**Finding the pressure that gives BaLa3Sb3S (P-6m2) a chosen lattice parameter a**

Question: at which pressure does the lattice parameter a of BaLa3Sb3S (P-6m2) reach 5.400 Å, within 0.010 Å? Calculations with PBE in VASP answer it. Runs are possible only at the following settings: 0, 1.5, 3 and 6 GPa.

First run: 6 GPa, giving 5.301 Å. The result so far is too low. As pressure usually shortens the lattice parameters, the search moves to 1.5 GPa, which yields 5.451 Å. A linear estimate from the last two runs gives about 3.0 GPa. The next run uses the nearest setting, 3 GPa, and gives 5.395 Å. The target 5.400 Å is met within the tolerance, and the search ends.